**Finding the strain along [110] under uniaxial stress at which La3Ti2N3O4 (I-4m2) reaches a given uniaxial stress**

In this exercise, the strain along [110] under uniaxial stress is varied until the uniaxial stress of La3Ti2N3O4 (I-4m2) equals -2.2 GPa within 0.5 GPa. The values are calculated with MACE-MPA-0 using MACE. Only the settings -2, -1, +1 and +2 % may be used for runs. Intermediate values are not accessible.

At +2 %, the initial run gives 4.5 GPa. As the value found so far is too high and more stretching needs more tensile stress, the search continues with -1 %. The result at this setting is -2.4 GPa. The result is within the tolerance, so the target of -2.2 GPa is met and no further runs are needed. For reference, interpolation between the runs gives about -0.91 % as the setting for exactly -2.2 GPa.